Among 11 films that contain gallium, we look for one whose band gap comes to 1.7 eV within 0.1 eV, calculating the band gap with r2SCAN in the unnamed code for one candidate after another.

Previous calculations have already established the mean nearest-neighbour distance of the candidates, and these values are listed here.

| candidate | crystal structure | film | mean nearest-neighbour distance (Å) |
|---|---|---|---|
| Ga2In3As5(100) | Imm2 | 8.4 Å | 2.51 |
| GaInO3(0001) | R-3 | 14.1 Å | 1.98 |
| AlGa2N3(100) | Imm2 | 4.7 Å | 1.84 |
| ZnGaCuIr(100) | I-4m2 | 7.6 Å | 2.51 |
| Ga2InAsP2(010) | Imm2 | 12.0 Å | 2.40 |
| GaN(110) | zinc blende | 8.0 Å | 1.90 |
| AlGaInAs3(10-10) | – | 7 Å, As at the surface | 2.46 |
| AlGaBAs3(11-20) | P3m1 | 9.6 Å | 2.24 |
| Sc3GaN4(100) | I4/mmm | 6.7 Å | 2.16 |
| AlGaPN(11-20) | R3m | 8.6 Å | 1.94 |
| GaIn(110) | CsCl type | 10.0 Å | 3.01 |

Earlier results for films that contain gallium show that those with a larger mean nearest-neighbour distance mostly have a smaller band gap. This guides the choice among the candidates. For the first candidate, Ga2InAsP2(010), the band gap is found to be 0.9 eV. As the last result is too low, we move to AlGaPN(11-20), whose mean nearest-neighbour distance is smaller at 1.94 Å, and obtain 0.4 eV. The result for AlGaPN(11-20) has moved away from the target, against the rule of thumb, so the mean nearest-neighbour distance cannot be all that counts. The search nevertheless goes on. Being too low, this points towards a smaller mean nearest-neighbour distance. The candidate AlGa2N3(100), with a mean nearest-neighbour distance of 1.84 Å, gives 1.7 eV. The value lies within the tolerance, so this is the crystal the search was meant to find.